The question here is at which pressure the minimum direct gap of SeS (P2) reaches 0.748 eV, within 0.030 eV. We answer it with PBE+D3(BJ) calculations in GPAW. The available settings are limited to 0, 1.5, 3 and 4.5 GPa.

The first calculation is done at 0 GPa. It comes out at 0.983 eV. The first run already used a setting at one end of the range, and its result came out too high. That leaves only the settings on one side, so the next run uses 3 GPa, which gives 0.532 eV.

A linear estimate from the last two runs points to about 1.6 GPa. The nearest setting we can use is 1.5 GPa, and it gives 0.750 eV. The result is close enough to the target, so we are done after three runs.